Among 13 crystals that contain tin, one with an effective electron mass of 0.37 mₑ is wanted. Results within 0.02 mₑ count as a match. The effective electron mass comes from mBJ calculations in VASP 6.6.1, done for one candidate after another. A relaxation with r2SCAN was done first. The calculations here use the resulting structures. For each candidate, the band gap is already known from earlier work. The table shows these values.

| candidate | band gap (eV) |
|---|---|
| SnO2 (P6_222) | 4.385 |
| ZrSnO3 (P4mm) | 2.113 |
| Ca3Sn2O7 (Cmcm) | 4.018 |
| CaHf2SnO6 (Amm2) | 3.899 |
| SiGe2SnO8 (Cmmm) | 3.621 |
| ZrSnPb2O6 (P4mm) | 3.353 |
| Si5Ge3Sn2 (Cm) | 0.614 |
| HfSi2SnO8 (Imm2) | 4.731 |
| MgGe2SnO7 (C2) | 4.748 |
| Mg2GeSnAs3P (P1) | 1.650 |
| Sn3N4 (P6_3/m) | 1.308 |
| K2SnPbF6 (P4/mmm) | 3.179 |
| Li2SnO3 (Cmc2_1) | 3.950 |

The choice of candidate follows earlier results. For crystals that contain tin, the band gap and the effective electron mass mostly rise together.

The search begins with HfSi2SnO8. Its effective electron mass is 0.41 mₑ. Since the value is too high, the search moves to a smaller band gap. The next candidate is Ca3Sn2O7, with 4.018 eV. It gives 0.58 mₑ. The rule of thumb did not work for Ca3Sn2O7. Its result moved away from the target. Clearly, the band gap is not the only factor. The search goes on. Since the value is too high, the search moves to a smaller band gap. The next candidate is K2SnPbF6, with 3.179 eV. It gives 0.60 mₑ. The result for K2SnPbF6 is further from the target than before. The rule of thumb predicted the opposite. So the band gap does not explain everything. The search continues from here. Since the value is too high, the search moves to a smaller band gap. The next candidate is Mg2GeSnAs3P, with 1.650 eV. It gives 0.16 mₑ. A linear estimate from the last two results gives a band gap of about 2.380 eV. The closest remaining candidate is ZrSnO3, at 2.113 eV. Its result is 0.37 mₑ. The result lies within the tolerance. This crystal is the answer, found after five runs.